The search covers 11 films that contain hafnium, looking for one with an electron affinity of 3.7 eV, within 0.1 eV. Each candidate is calculated separately with PBEsol in Quantum ESPRESSO. These calculations start from structures that had already been relaxed with PBE.

Earlier calculations give the band gap of each candidate, as listed below.

| candidate | crystal structure | film | band gap (eV) |
|---|---|---|---|
| MgHf2O5(001) | Cmcm | 15.7 Å | 3.59 |
| ZrHfSeO3(010) | – | 10 Å, Se at the surface | 1.89 |
| HfSiO4(001) | I4_1/a | 10.5 Å | 4.60 |
| ZrHfO4(010) | – | 10 Å, O at the surface | 3.36 |
| HfNF(100) | Pmn2_1 | 6.6 Å | 2.16 |
| HfGeO4(001) | I4_1/a | 5.3 Å | 3.23 |
| Zr2HfO6(010) | – | 8 Å, Hf at the surface | 2.01 |
| Hf2SeO3(100) | – | 10 Å, Se at the surface | 0.91 |
| ZrHfTi2O8(100) | I-4m2 | 6.8 Å | 3.14 |
| Hf2SO3(100) | – | 10 Å, S at the surface | 1.97 |
| Sr2ZrHfO6(001) | P2_1/c | 5.9 Å | 3.20 |

Earlier results for films that contain hafnium show that those with a larger band gap mostly have a smaller electron affinity. This guides the choice of the next candidate.

Calculated first, ZrHfSeO3(010) yields an electron affinity of 4.6 eV. Since the result is too high, the search turns to ZrHfTi2O8(100), whose band gap is larger at 3.14 eV. Its result is 4.1 eV. That is too high, so the next candidate should have a larger band gap: ZrHfO4(010), at 3.36 eV. It gives 3.7 eV. The value lies within the tolerance, which makes this crystal the answer to the search.